Among lanthanum-doped crystals, a crystal with the wanted change in volume per atom

One candidate at a time, PBEsol calculations in Quantum ESPRESSO give the change in volume per atom of 12 lanthanum-doped crystals, with the aim of reaching 3.8 % within 0.2 %.

For each candidate, the distance to the site's neighbours is already known from earlier calculations and is given below.

```
candidate   crystal structure                      defect  mean distance to neighbours (Å)
MgCd3O4                  Amm2  La-doped, cell of 32 atoms                            2.284
CdO                  wurtzite  La-doped, cell of 36 atoms                            2.297
Mg2Zn5O7                  R3m  La-doped, cell of 42 atoms                            2.257
Sr2TiNbO6                I4/m  La-doped, cell of 30 atoms                            2.774
Sr2ZrHfO6                I4/m  La-doped, cell of 30 atoms                            2.680
Ba3SrNb2O9              P-3m1  La-doped, cell of 30 atoms                            2.840
BaCu2S2                I4/mmm  La-doped, cell of 25 atoms                            3.123
SrPd2As2               I4/mmm  La-doped, cell of 25 atoms                            3.332
YTaO4                    P2_1  La-doped, cell of 24 atoms                            2.417
Sr2ZrTiO6                I4/m  La-doped, cell of 30 atoms                            2.796
ZrVF6                   Fm-3m  La-doped, cell of 32 atoms                            2.243
MgZn2O3                  P3m1  La-doped, cell of 36 atoms                            2.290
```

Since earlier results for lanthanum-doped crystals show that those with a larger distance to the site's neighbours mostly have a smaller change in volume per atom, the distance to the site's neighbours of each candidate offered a guide to where its change in volume per atom would lie.

The first result is that of La-doped SrPd2As2: -0.4 %. This is too low, so a crystal with a smaller distance to the site's neighbours is next: La-doped Sr2ZrHfO6, whose distance to the site's neighbours is 2.680 Å. It gives 0.1 %. With the value too low, a candidate with a smaller distance to the site's neighbours follows. La-doped ZrVF6, whose distance to the site's neighbours is 2.243 Å, gives 4.5 %. According to a straight line through the last two results, a distance to the site's neighbours of about 2.313 Å should meet the target. The closest of the remaining crystals is La-doped CdO, with 2.297 Å, which gives 0.8 %. This is below the target, and La-doped Mg2Zn5O7 is chosen next for its smaller distance to the site's neighbours of 2.257 Å. It yields 3.7 %. This is the crystal sought, since its result meets the target of 3.8 %.